## Adjusting biaxial strain in the (001) plane to reach a target mean nearest-neighbour distance for ZnGeN2 (Pna2_1)

Question: at which biaxial strain in the (001) plane does the mean nearest-neighbour distance of ZnGeN2 (Pna2_1) reach 1.9224 Å, within 0.0010 Å? Answered with PBE calculations in GPAW 26.7.0. Runs are limited to -0.5, 0, +0.5 and +1 %.

First run at 0 %: 1.9245 Å.

The last result is too high, and stretching a crystal usually moves its atoms apart. The next run therefore uses −0.5 % and gives 1.9195 Å.

Result of the search: no suitable setting. The neighbouring settings −0.5 % and 0 % give results on either side of 1.9224 Å, both outside the tolerance. 0 % comes closest, with 1.9245 Å. On a straight line between the two results, 1.9224 Å is reached at about −0.21 %.